## The strain along [001] under uniaxial stress required for a chosen mean nearest-neighbour distance in HfO2 (P4_2/nmc)

We want the strain along [001] under uniaxial stress at which HfO2 (P4_2/nmc) has a mean nearest-neighbour distance of 2.061 Å, to within 0.001 Å. The runs use PBEsol in VASP. The available settings are -1, 0, +1 and +2 %. There are no runs at any other setting.

We start at 0 %. That gives 2.057 Å.

Too low, and one run alone gives no direction. At +1 % the result is 2.053 Å.

Draw a straight line through the last two points: it hits the target near -1.0 %. We take -1 %, the closest setting, and get 2.061 Å.

This lies within the tolerance of the target, and the search is done.

All runs so far, in the sequence in which they were made, are collected below.

| strain (%) | mean nearest-neighbour distance (Å) |
|---|---|
| 0 | 2.057 |
| 1 | 2.053 |
| -1 | 2.061 |